At what biaxial strain in the (001) plane does the density of TiGa (P4/mmm) equal 6.311 g/cm³ to within 0.020 g/cm³? This is determined by PBEsol calculations in Quantum ESPRESSO. Calculations are available only at the following settings: -2.4, -1.2, 0, +1.2 and +2.4 %.

The search begins at -1.2 %, where the value obtained is 6.561 g/cm³.

The setting 0 % is chosen next, since the value so far is too high and stretching a crystal usually lowers its density. The calculation at 0 % gives 6.474 g/cm³.

From the last two runs a linear estimate gives about +2.2 %, so the next run is at +2.4 %, the nearest setting to it. It returns 6.320 g/cm³.

The tolerance is met, and no further runs are needed. The search took three runs.